Among 13 crystals of three elements, the search looks for a band gap of 4.817 eV, allowing 0.200 eV. Each candidate is calculated separately with mTASK in VASP. Before these calculations, all structures had been relaxed with r2SCAN. The mean atomic mass of every candidate is already known and is listed below.

```
candidate  structure  mean atomic mass (u)
NbVNi4          Pmmn                    63
Ga2SeS2         Imm2                    57
La3SnO         Pm-3m                   110
BaSrO4          Cmmm                    48
La3ZrO         Pm-3m                   105
Li2PbF6         P321                    37
Zn3BeS4        P-43m                    42
TeSeO4          Ima2                    45
Pb2Se3S         R-3m                   114
Ca5SeS4         C2/m                    41
Mg3Hg2Se5      I-4m2                    87
Hf3SnO8        P-43m                    65
Co3Ni3Ru         R3m                    65
```

The search is guided by earlier results for crystals of three elements, in which a higher mean atomic mass mostly came with a smaller band gap. The calculation for La3SnO comes first and yields 0.000 eV. This is too low, so the next candidate has a lower mean atomic mass: BaSrO4, with 48 u. It gives 4.904 eV. This matches 4.817 eV within the tolerance. The search ends here.